Choosing the share of Al replaced by In for AlFeCo2 (Heusler) to reach a set Poisson's ratio

The question here is at which share of Al replaced by In the Poisson's ratio of AlFeCo2 (Heusler) reaches 0.25, within 0.01. We answer it with r2SCAN calculations in the unnamed code. The available settings for this search are 0, 33.3, 66.7 and 100 %, so the answer has to be taken from these alone.

The first run, at 33.3 %, gives 0.27.

The first value is too high. A run at 0 % is needed to establish the direction, and it gives 0.25.

The result is close enough to the target of 0.25, and the search stops after two runs.